Here is the question. Which of these 13 crystals that contain antimony has a minimum direct gap of 0.420 eV, within 0.050 eV? We calculate the minimum direct gap one candidate at a time, with r2SCAN+D3(BJ) in VASP 6.6.1. Before these calculations, the crystal structures had been relaxed. The method for that was PBE+D3(BJ).

Each candidate comes with a known mean atomic mass. The table shows these values.

| candidate | structure | mean atomic mass (u) |
|---|---|---|
| AlSb2AsP2 | Cm | 67.9 |
| SbSeI | Pnma | 109.2 |
| Sb2Te3 | Pnma | 125.3 |
| Bi5SbTe9 | Cm | 154.3 |
| BiSbTeSe2 | R3m | 123.3 |
| BiSbI | Cm | 152.5 |
| CuBiSbCl | P3m1 | 107.4 |
| BiSbCl | Cm | 122.1 |
| SbSI | Pnma | 93.6 |
| Sb4Se3S3 | Pmn2_1 | 82.0 |
| Sb2S3 | Pnma | 67.9 |
| Sb2TeSe2 | R-3m | 105.8 |
| BiSbBr | Cm | 136.9 |

We can lean on earlier results for crystals that contain antimony. In those, the minimum direct gap is mostly smaller where the mean atomic mass is higher. So we pick candidates with that in mind.

We calculate Sb2Te3 first and get 0.620 eV.

That is too high. So we want a crystal whose mean atomic mass is higher. We take BiSbBr, with a mean atomic mass of 136.9 u. It gives 0.624 eV.

The rule of thumb fails for BiSbBr. Its result is further from the target. The mean atomic mass is only part of the picture. To bring the result down toward the target, we choose a higher mean atomic mass: BiSbI with 152.5 u, giving 0.593 eV.

Too high. We move to Bi5SbTe9, whose mean atomic mass is higher at 154.3 u. That gives 0.408 eV.

This is close enough to 0.420 eV. So this crystal is the one we wanted.